The question is which biaxial strain in the (001) plane brings the volume per atom of MgSn5O6 (P4mm) to 16.916 Å³, within 0.010 Å³. Calculations with LDA in SIESTA answer it. The available settings are -0.8, 0, +0.8 and +1.6 %. No others can be run.

Run one is at 0 %. It gives 16.809 Å³. So far the result is too low. Since stretching a crystal usually gives it more volume, the next setting is +0.8 %. It gave 16.910 Å³. This is close enough to 16.916 Å³. The search is complete.